Looking for a target minimum direct gap among crystals that contain phosphorus

Which of these 8 crystals that contain phosphorus has a minimum direct gap of 1.51 eV, within 0.04 eV? We'll check them one by one, using WC in Quantum ESPRESSO 7.5. The structures weren't relaxed with the same method. That was done beforehand with r2SCAN.

For each candidate we already know the mean atomic mass. Here it is:

| candidate | mean atomic mass (u) |
|---|---|
| CdSnP2 (I-42d) | 73 |
| Al3SbAsP (P3m1) | 51 |
| Ga5As4P (Cm) | 68 |
| GaBPN (Pmn2_1) | 31 |
| Li4PH (I4_1/a) | 10 |
| SrCd2P2 (P-3m1) | 75 |
| Y2CuPSe2 (I-4m2) | 72 |
| RhPSe (P2_13) | 71 |

Here is a useful trend. Among crystals that contain phosphorus, when the mean atomic mass is higher, the minimum direct gap is mostly smaller. Earlier results show this. We follow it.

The first run is Ga5As4P, and it gives 0.57 eV. That's below the target. We go for a lower mean atomic mass: GaBPN, with 31 u. Result: 1.52 eV. That is close enough to 1.51 eV. We are done after two runs.